A search among crystals that contain zinc for a given band gap

The search covers 12 crystals that contain zinc, with a target band gap of 2.370 eV and a tolerance of 0.100 eV. The band gap of one candidate at a time is calculated with PW91 in Quantum ESPRESSO. Structural relaxation preceded these calculations and was carried out with PBEsol. The candidates and their known mean atomic mass are as follows.

```
candidate	mean atomic mass (u)
Zn7Se3S4 (R3m)	58.8
MgZn2S3 (P3m1)	41.9
MgZnCd2Te4 (I-4)	103.1
MgZn3S4 (P3m1)	43.6
LiNbZnO4 (P4_122)	32.7
MgZnCd2Te2S2 (P1)	79.2
TiZn2SnO6 (R3)	39.3
ZnCuSe2 (R3m)	71.7
Zn3HgS4 (P3m1)	65.6
CaZn2SbAs (P3m1)	73.5
Zn2HgSn (F-43m)	112.5
YZnSi (P-62m)	60.8
```

As a guide, earlier data on crystals that contain zinc show that the band gap is mostly smaller for those whose mean atomic mass is higher.

The search starts with Zn2HgSn, which gives 0.000 eV.

Too low. Moving to a lower mean atomic mass, the next candidate is YZnSi (60.8 u), with a result of 0.000 eV.

This is below the target, so the next candidate has a lower mean atomic mass: LiNbZnO4, with a mean atomic mass of 32.7 u. It gives 2.959 eV.

Linear estimation from the last two results places the target near a mean atomic mass of 38.3 u. The closest remaining candidate is TiZn2SnO6, at 39.3 u, which gives 2.746 eV.

From a straight line through the last two results, the target corresponds to a mean atomic mass of about 51.0 u. The nearest candidate left is MgZn3S4, with 43.6 u. It gives 2.317 eV.

This matches the target within the tolerance, so this crystal is the one sought.